Determination of the share of S replaced by Se at which SnS2 (Fd-3m) attains a target volume per atom

The question addressed was at which share of S replaced by Se the volume per atom of SnS2 (Fd-3m) attains 27.609 Å³, within 0.200 Å³. It was answered by PBE calculations performed with the unnamed code. Runs are available at 0, 25, 50, 87.5 and 100 % only.

The first run, at 50 %, gave 26.301 Å³. The first value lies below the target. To establish which way to proceed, a second run was carried out at 0 %. The result was 24.471 Å³. Drawing a straight line through the last two points yields about 86 % for the target. The next run was therefore performed at 87.5 %, giving 27.707 Å³. The tolerance is met, and the search is concluded with three runs in total.

All runs described above are listed in the table below in the order in which they were performed.

| share replaced (%) | volume per atom (Å³) |
|---|---|
| 50 | 26.301 |
| 0 | 24.471 |
| 87.5 | 27.707 |